For WSiGe (I4mm), we look for the thickness of a film with (110) faces at which the work function equals 4.472 eV to within 0.008 eV. Each run uses PBE in VASP. Structures used here come from earlier relaxations with PBEsol. The setting can take the values 4.6, 9.2, 13.8 and 18.4 Å, and runs at intermediate settings are not possible.

We start at 13.8 Å and obtain 4.327 eV. The first value is too low, and one point gives no direction. The run at 4.6 Å returns 4.472 eV. That meets the target of 4.472 eV within the tolerance. The search ends after two runs.